Here the target is an effective electron mass of 0.302 mₑ, within 0.010 mₑ. There are 11 crystals that contain zinc to choose from. We work through them one at a time with PBEsol in GPAW. We start from known values. Earlier calculations give the minimum direct gap listed here for each candidate.

| candidate | minimum direct gap (eV) |
|---|---|
| MgZnCd2O4 (Cm) | 0.37 |
| ZnAg2C4S4N4 (C2/c) | 3.03 |
| Zn2Al3InO8 (R-3m) | 2.90 |
| Zn2GeO3 (P6_3mc) | 0.98 |
| Zn2SeS (P-4m2) | 1.57 |
| HfZnO3 (R32) | 3.53 |
| ZnCd3Te4 (Cm) | 0.74 |
| ZnBeSe2 (R3m) | 2.24 |
| MgZnTe2 (P-4m2) | 1.55 |
| Mg3Zn3Cd2O8 (Cm) | 0.60 |
| Zn2CdSeS2 (Imm2) | 1.16 |

We use a rule from earlier results for crystals that contain zinc. A larger minimum direct gap usually comes with a larger effective electron mass. This guides the choice.

ZnBeSe2 comes first. Its effective electron mass is 0.153 mₑ. A larger minimum direct gap should bring the value up. So we try Zn2Al3InO8, at 2.90 eV. The result is 0.299 mₑ. This crystal meets the target of 0.302 mₑ. The search is complete.